Search over strain along [010] under uniaxial stress for a set uniaxial stress of TaNbAsP (Pmm2)

The task is to find the strain along [010] under uniaxial stress for which the uniaxial stress of TaNbAsP (Pmm2) equals 1.800 GPa, allowing 0.300 GPa. Runs are done with PBEsol in GPAW. Possible settings for the runs: -1.6, -0.8, +0.8 and +1.6 % only.

Began at −0.8 % and got −1.706 GPa. As the value is too low and more stretching needs more tensile stress, the search moves to +0.8 %. This gives 1.708 GPa. This is close enough to 1.800 GPa, so the search ends here, after two runs.